Searching among crystals that contain nitrogen for a prescribed minimum direct gap

This search targets a minimum direct gap of 4.252 eV, within 0.100 eV, among 10 crystals that contain nitrogen. Each candidate is calculated separately with LDA in FLEUR MaX-R8.1. All structures had been relaxed with rVV10 prior to these calculations. The table lists each candidate with its known mean atomic mass.

| candidate | mean atomic mass (u) |
|---|---|
| BN (Fmm2) | 12 |
| BN (R3m) | 12 |
| GaN (Fmm2) | 42 |
| AlN (wurtzite) | 20 |
| AlN (Fmm2) | 20 |
| AlBN2 (P-6m2) | 16 |
| BN (P6_3/mmc) | 12 |
| AlN (zinc blende) | 20 |
| BN (rock salt) | 12 |
| BN (P-6m2) | 12 |

Among crystals that contain nitrogen, previous calculations indicate that those with a higher mean atomic mass tend to have a smaller minimum direct gap. The search uses this trend.

The search begins with AlBN2. Its calculated minimum direct gap is 2.294 eV.

To raise the result, the search moves to a lower mean atomic mass with BN (Fmm2) (12 u), which gives 4.348 eV.

The search concludes with this crystal, which matches the target.